The question is at which biaxial strain in the (0001) plane the mean nearest-neighbour distance of SrHfO3 (R-3) reaches 2.1320 Å, within 0.0010 Å. Calculations with PBEsol in VASP 6.6.1 answer it. Runs are available only at -1, 0, +1 and +2 %.

At 0 %, the first run gives 2.1230 Å. The last result was too low. The next setting was chosen on the side indicated by a known effect. That effect is that stretching a crystal usually moves its atoms apart. With +1 %, the value is 2.1326 Å. This value lies close enough to the target of 2.1320 Å. The search is complete.